Finding the biaxial strain in the (0001) plane at which Ge2PbTe3 (P-3m1) reaches a target minimum direct gap

The task is to find the biaxial strain in the (0001) plane at which Ge2PbTe3 (P-3m1) has a minimum direct gap of 0.48 eV, to within 0.01 eV. Each run uses PBEsol in VASP 6.6.1. Runs can only be done at -0.5, 0, +0.5 and +1 %. Nothing in between is available.

The first run, at 0 %, gives 0.43 eV. Too low so far, and one run alone gives no direction. At +1 %, the second run yields 0.51 eV. From a linear estimate through the last two points, the target lies near +0.62 %. The closest available setting, +0.5 %, yields 0.48 eV. This meets the target: at +0.5 %, the value is 0.48 eV.